# Finding the right strain along [001] under uniaxial stress for a chosen density in Nb2VN3 (Cm)

For Nb2VN3 (Cm), the aim is a density of 7.42 g/cm³, within 0.01 g/cm³. The question is what strain along [001] under uniaxial stress gets there, and PBE calculations in VASP answer it. The search is confined to 0, +1, +2 and +3 %, as these are the only settings at which runs can be made.

Starting at +2 %, the calculation gives 7.46 g/cm³.

It is well established that stretching a crystal usually lowers its density. Given that the current value is too high, +3 % is the natural next choice, and it yields 7.42 g/cm³. Close enough: the search is complete.